**Tuning the mean nearest-neighbour distance of CdNiSe2 (R3m) by biaxial strain in the (0001) plane**

We seek the biaxial strain in the (0001) plane for which the mean nearest-neighbour distance of CdNiSe2 (R3m) equals 2.4627 Å within 0.0009 Å. The calculations are done with PBE using SIESTA 5.4.2. The set of possible settings was limited to -0.8, 0, +0.8 and +1.6 %.

The first run, at 0 %, gives 2.4693 Å. The value obtained so far is too high. Since stretching a crystal usually moves its atoms apart, the search moves to -0.8 %. This run gives 2.4633 Å. The result falls within the tolerance. In total, the search took two runs.